Tuning the volume per atom of In2AsP (P-4m2) through the strain along [001] under uniaxial stress

To see where the volume per atom of In2AsP (P-4m2) comes to 27.184 Å³ within 0.020 Å³, I varied the strain along [001] under uniaxial stress and calculated each case with r2SCAN in VASP. The settings available to me are 0, +1.5, +3 and +4.5 %, and nothing in between.

The first calculation was at +4.5 %. It came out at 27.447 Å³. The value so far was too high. Since stretching a crystal usually gives it more volume, I knew which side to go to, and the next run at +1.5 % gave 27.188 Å³. This meets the target of 27.184 Å³ within the tolerance, and I ended the search after two runs.